The aim was to identify, among 12 crystals of space group C2 that contain selenium, a crystal whose Debye temperature equals 199.64 K to within 2.00 K. Calculations at the PET-OMAD-S level were run with UPET for one candidate at a time. Known values of the mean atomic mass for the candidates are listed as follows.

```json
[
  {"candidate": "Li2Al2Te3Se", "mean atomic mass (u)": 66},
  {"candidate": "Sc4Te3Se3", "mean atomic mass (u)": 80},
  {"candidate": "Ga4Te3Se3", "mean atomic mass (u)": 90},
  {"candidate": "Al2Ag2SeS3", "mean atomic mass (u)": 56},
  {"candidate": "ZnHgSnSe2S2", "mean atomic mass (u)": 87},
  {"candidate": "In4SeS5", "mean atomic mass (u)": 70},
  {"candidate": "TeSe", "mean atomic mass (u)": 103},
  {"candidate": "Li2In4Bi2Se3S", "mean atomic mass (u)": 97},
  {"candidate": "Li2Al2TeSe3", "mean atomic mass (u)": 54},
  {"candidate": "Al2Ag2Se3S", "mean atomic mass (u)": 67},
  {"candidate": "Al3InHg2Se8", "mean atomic mass (u)": 88},
  {"candidate": "TeSe5", "mean atomic mass (u)": 87}
]
```

In earlier results for crystals of space group C2 that contain selenium, candidates with a higher mean atomic mass mostly showed a lower Debye temperature. The search is directed accordingly.

For Al2Ag2SeS3, calculated first, the result was 246.39 K.

A result above the target was obtained, so ZnHgSnSe2S2 was selected, having a higher mean atomic mass of 87 u. The calculation gave 197.33 K.

A result below the target was obtained, so Sc4Te3Se3 was selected, having a lower mean atomic mass of 80 u. The calculation gave 197.91 K.

This crystal is therefore the one that was sought, and the search is ended.